**Search over pressure for a target density in Zn2PbSbP (P4mm)**

We looked for the pressure at which Zn2PbSbP (P4mm) has a density of 6.540 g/cm³, to within 0.030 g/cm³, using r2SCAN in VASP 6.6.1. Runs were only possible at 0, 1, 2, 3 and 4 GPa.

The first run, at 2 GPa, gave 6.665 g/cm³. Because pressure raises the density and the last result was too high, the next setting followed directly: 0 GPa. Its run gave 6.400 g/cm³. Drawing a straight line through the last two results put the target near 1.1 GPa. The closest setting we could use was 1 GPa. It gave 6.539 g/cm³. That result met the target of 6.540 g/cm³, and no further runs were made.

The runs described above are collected in the following table, in the order they were made.

```
pressure (GPa)	density (g/cm³)
2	6.665
0	6.400
1	6.539
```